To find a crystal among 10 crystals of space group I4/m whose minimum direct gap is 2.273 eV, within 0.080 eV, we run PBEsol calculations in CP2K 2026.2 for one candidate at a time. The crystal structures had been relaxed beforehand with r2SCAN.

The candidates and their known mean atomic mass are these:

```
candidate	mean atomic mass (u)
Lu2ScAlO6	51.8
Sr2TiSnO6	43.8
Sr2TaInO6	56.7
TaInPb2O6	80.6
HfPbO3	86.7
Ba2SnPbO6	69.7
Sr2ZrPbO6	57.0
Sr2TaGaO6	52.2
Sr2ZrSnO6	48.1
Sr2MgWO6	47.9
```

Since earlier results for crystals of space group I4/m show that a higher mean atomic mass mostly goes with a smaller minimum direct gap, this trend serves as a guide in the search.

We begin with Sr2TaInO6, which gives 4.113 eV. Since the result is too high, we move to TaInPb2O6, whose mean atomic mass of 80.6 u is higher. Its result is 2.274 eV. It matches the target of 2.273 eV, and the search stops with this crystal.